### Screening of crystals of space group Fmmm that contain silicon for lattice parameter a

Among 11 crystals of space group Fmmm that contain silicon, a crystal with a lattice parameter a of 5.12 Å within 0.02 Å is sought. The lattice parameter a is obtained for one candidate after another from PBEsol calculations in the unnamed plane-wave code. The mean atomic masses of the candidates are known beforehand and are tabulated below.

```
candidate,mean atomic mass (u)
TaNbSi,100.65
VW2Si6,65.24
HfTaSi,129.17
ZrMoSi,71.75
TaMoSi,101.66
NbW2Si6,69.90
HfMoSi,100.84
W2MoSi6,70.24
NbMoSi,72.31
CdSi4,44.95
HgSi4,62.59
```

For crystals of space group Fmmm that contain silicon, earlier results indicate that the lattice parameter a is mostly larger where the mean atomic mass is higher. This trend is used to select the next candidate. The search begins with HfMoSi. Its lattice parameter a is calculated as 5.08 Å. With the result too low, a candidate with a higher mean atomic mass is selected, namely TaMoSi at 101.66 u. It yields 4.99 Å. Against the expected tendency, TaMoSi gives a result further from the target. The mean atomic mass evidently does not determine the outcome on its own, and the search proceeds. Since the result falls short of the target, the next candidate should have a higher mean atomic mass. This is HfTaSi (129.17 u), which gives 5.11 Å. This crystal meets the target of 5.12 Å within the tolerance and is the one sought.